# The electronic permittivity across crystals that contain potassium and the search for a target value

We search 11 crystals that contain potassium for an electronic permittivity of 4.3. The tolerance is 0.1. Candidates are calculated one at a time with PBEsol in VASP.

Earlier calculations give the band gap of each candidate. The table lists these values.

| candidate | structure | band gap (eV) |
|---|---|---|
| CsKCl2 | R-3m | 4.91 |
| K2SnCl6 | Fm-3m | 2.36 |
| K3AgCl4 | Pm-3m | 1.75 |
| K5PS4Cl2 | Amm2 | 2.79 |
| KLi3I4 | Pm-3m | 3.61 |
| KLaTi2O6 | Fm-3m | 1.75 |
| KBr | zinc blende | 4.33 |
| K2PdO2 | Immm | 1.34 |
| KBaF3 | cubic perovskite | 4.40 |
| K2AgSbCl6 | Fm-3m | 1.07 |
| K2SrNb2O7 | I4/mmm | 1.47 |

The trend holds within crystals that contain potassium. Earlier results link a larger band gap to a lower electronic permittivity in most cases. So the band gap guides the choice.

The first candidate is KBr. Its electronic permittivity comes out as 2.1. The result is too low. K3AgCl4 has a smaller band gap, namely 1.75 eV. It comes out at 3.1. Below the target, so we move to a smaller band gap. K2AgSbCl6 (1.07 eV) yields 4.7. The linear estimate from the last two results is a band gap of about 1.24 eV. Among the remaining candidates, K2PdO2 is nearest, with 1.34 eV. The result is 4.3. With 4.3, K2PdO2 reaches the target of 4.3. The search ends after four runs.